### Screening crystals that contain magnesium by formation energy

We search 14 crystals that contain magnesium for one with a formation energy of -2.398 eV/atom within 0.100 eV/atom, calculating the formation energy with r2SCAN in VASP for one candidate at a time.

For each candidate, the volume per atom is known from earlier calculations and appears in the table below.

```
candidate,structure,volume per atom (Å³)
MgSiO3,R3c,8.35
Mg2SnO4,I-42d,13.20
MgGa2C2,P-6m2,13.49
MgCuSn,half-Heusler,19.64
Mg2Ge2Te3Se3,Cm,27.67
Mg3Sc2Al3InO12,Cm,10.90
Mg3Zn,Cu3Au type,19.70
Mg4ZnO5,C2/m,9.34
Mg5SeS4,Imm2,23.25
La4MgIn3Ag8,Pm-3m,23.40
Mg5HgO6,P4/mmm,10.54
MgBi,NiAs type,27.92
Mg3ZnS4,P-43m,21.80
Na3YMgSe4,P-43m,28.53
```

The choice follows a trend from earlier results for crystals that contain magnesium: those with a larger volume per atom mostly show a higher formation energy.

The first candidate, Mg5SeS4, gives -1.613 eV/atom. This is too high, so we turn to a crystal with a smaller volume per atom: Mg3Zn, with 19.70 Å³, gives -0.007 eV/atom. With Mg3Zn, the result moves the wrong way, against the rule of thumb. This means volume per atom does not account for everything, and we go on with the search. Since the result is too high, the next candidate has a smaller volume per atom. For MgSiO3 (8.35 Å³), we obtain -2.903 eV/atom. The straight line through the last two results meets the target at a volume per atom of about 10.33 Å³, so Mg5HgO6, with 10.54 Å³, comes next. It gives -2.442 eV/atom. This crystal therefore matches the target of -2.398 eV/atom, and the search stops after four runs.